It is to be determined which of 13 crystals that contain potassium reaches a maximum zone-centre phonon frequency without LO shift of 559.2 cm⁻¹, with a tolerance of 20.0 cm⁻¹. The calculations are run one candidate at a time in UPET, with PET-MAD-S 1.6+D3(BJ).

The volume per atom of each candidate, known from earlier calculations, is listed in the table below.

| candidate | structure | volume per atom (Å³) |
|---|---|---|
| K2Te | antifluorite | 43.9 |
| CsK2P | Heusler | 32.4 |
| K4HgAs2 | R-3m | 37.0 |
| K5AuSbP | P6_3mc | 34.9 |
| KLiSb2F12 | R-3m | 17.9 |
| KTaO3 | R-3 | 15.0 |
| KCoO2 | R-3m | 10.9 |
| KNbO3 | cubic perovskite | 12.7 |
| CsKF2 | P4/mmm | 23.2 |
| K3PS4 | I-42m | 32.8 |
| K2Ca2BrCl5 | Cmmm | 31.2 |
| KAl2TlF8 | Cmmm | 13.2 |
| K2S | antifluorite | 32.7 |

Previous calculations on crystals that contain potassium mostly show a lower maximum zone-centre phonon frequency without LO shift for those with a larger volume per atom. The search was guided accordingly.

A first calculation for KNbO3 yields 454.3 cm⁻¹.

The result is below the target. KCoO2, whose volume per atom is smaller (10.9 Å³), is calculated next, and 561.5 cm⁻¹ is obtained.

The target of 559.2 cm⁻¹ is met by KCoO2, with 561.5 cm⁻¹. Two runs were needed.